The question is at which thickness of a film with (001) faces the mean nearest-neighbour distance of YN (rock salt) reaches 2.3763 Å, within 0.0010 Å. Calculations with PBE in VASP answer it. No runs can be made at settings other than 7.4, 12.3, 17.2 and 22.1 Å.

Run 1: 22.1 Å. Result: 2.4071 Å. Run 1 used the outermost setting. The value was above the target. Settings past this end do not exist. The search therefore continues inward with 12.3 Å. This run gives 2.3756 Å. The setting 12.3 Å gives 2.3756 Å. The target is met after two runs.